We want to find the biaxial strain in the (001) plane at which Zr2HfVN4 (P4mm) has a maximum atomic spin moment of 1.386 μB, give or take 0.010 μB. To find it, we run PBE in Quantum ESPRESSO. Runs exist for -1, 0, +1 and +2 %. Those are the only settings we can pick from.

Starting at 0 %, the result is 1.313 μB. We're below the target, and from one run we can't see which way to go. The next run, at +2 %, gives 1.443 μB. If we draw a straight line through the last two runs, it reaches the target at about +1.1 %. The nearest setting we can use is +1 %, and that gives 1.390 μB. This is close enough to the target of 1.386 μB, and we can stop.